# Solving for the biaxial strain in the (0001) plane at which YAlO3 (R-3c) reaches a target density

Task: find the biaxial strain in the (0001) plane that brings the density of YAlO3 (R-3c) to 5.165 g/cm³. The result may deviate by 0.006 g/cm³. We compute with MACE-MPA-0 in MACE 0.3.16. Only the following settings can be computed: -0.5, 0, +0.5 and +1 %.

At +0.5 %, the first run yields 5.205 g/cm³. The value so far is too high. We know that stretching a crystal usually lowers its density. The next setting is therefore +1 %. It gives 5.165 g/cm³. This matches the target of 5.165 g/cm³ within the tolerance. The search ends after two runs.